### The biaxial strain in the (0001) plane at which Ba2TaBiO6 (R-3) reaches a target strain normal to the plane

For Ba2TaBiO6 (R-3), we search for the biaxial strain in the (0001) plane at which the strain normal to the plane equals -0.80 % within 0.20 %. All runs use PBEsol in the unnamed plane-wave code. Runs are possible at -1.6, -0.8, +0.8 and +1.6 %, and at no other setting.

At -1.6 %, the first calculation yields 1.85 %. We know that a crystal that is stretched in a plane usually gets thinner across it. With the current value too high, this points to +0.8 %, which yields -0.78 %. With this run the target -0.80 % is met within the tolerance. The search is complete after two runs.